Runs with r2SCAN in the unnamed plane-wave code are used to find the pressure that brings the mean nearest-neighbour distance of ScAs (rock salt) to 2.72 Å, within 0.01 Å. Calculations are available only at 0, 2, 4 and 8 GPa.

Starting at 0 GPa, the value is 2.74 Å. So far the result is too high, and pressure usually brings the atoms closer together. The search therefore continues with 4 GPa, giving 2.70 Å. A linear estimate from the last two runs puts the target near 2.0 GPa. The closest available setting is 2 GPa, which gives 2.72 Å. That lies close enough to the target of 2.72 Å, and the search stops here.